Screening crystals of space group P-1 by band gap

This search uses PBE in VASP 6.6.1 to calculate the band gap of 10 crystals of space group P-1, one at a time, until one comes to 3.2 eV within 0.1 eV. Earlier calculations already give the mean nearest-neighbour distance of each candidate:

| candidate | mean nearest-neighbour distance (Å) |
|---|---|
| YSc8InN10 | 2.230 |
| ZrHf2TiO8 | 2.030 |
| CoCuAs2P2 | 2.289 |
| ScInN2 | 2.273 |
| Si2GeSnO8 | 1.821 |
| Na4TeO5 | 2.114 |
| ZrHfTi2O8 | 1.987 |
| Rb3AgAu2C6N6 | 1.623 |
| Nb2RuWO8 | 2.014 |
| Pb10TeSeS8 | 2.990 |

Earlier results for crystals of space group P-1 show that those with a larger mean nearest-neighbour distance mostly have a smaller band gap, which helps guide the choice.

For the first candidate, Si2GeSnO8, the calculated band gap is 2.2 eV.

Below target. Next is Rb3AgAu2C6N6, chosen for its smaller mean nearest-neighbour distance (1.623 Å), and it gives 3.2 eV.

This is the crystal we were looking for, found after two runs.